# Young's modulus among crystals that contain calcium

The aim is to find, among 12 crystals that contain calcium, one with a Young's modulus of 174.90 GPa within 6.00 GPa. Candidates are calculated one after the other with MACE-MPA-0 in MACE 0.3.16.

Earlier calculations give the volume per atom for every candidate, as shown in the following table.

| candidate | structure | volume per atom (Å³) |
|---|---|---|
| CaSi2Ge2 | P-3m1 | 21.184 |
| CaLaMg4 | F-43m | 28.539 |
| Ca4Se3SO12 | Pm | 14.843 |
| CsRbCa2Y2Te6 | Amm2 | 40.707 |
| CsCaI3 | Cmcm | 46.057 |
| CaNbO3 | cubic perovskite | 13.170 |
| Ca3PbO4 | C2/m | 15.261 |
| CaHfO2 | R3m | 16.790 |
| CaZn2SbAs | P3m1 | 23.875 |
| Ca2MgS3 | Immm | 21.549 |
| Ca2TiPbO6 | P4/mmm | 13.494 |
| SrCa2PbO | P4/mmm | 25.101 |

For crystals that contain calcium, earlier results indicate that the Young's modulus is mostly lower where the volume per atom is larger. The choice of candidates follows this.

For the first candidate, SrCa2PbO, the Young's modulus comes out as 88.19 GPa.

The result falls short of the target. The next candidate therefore has a smaller volume per atom: CaNbO3 (13.170 Å³), which gives 177.40 GPa.

With a result inside the tolerance, this is the crystal sought, found after two runs.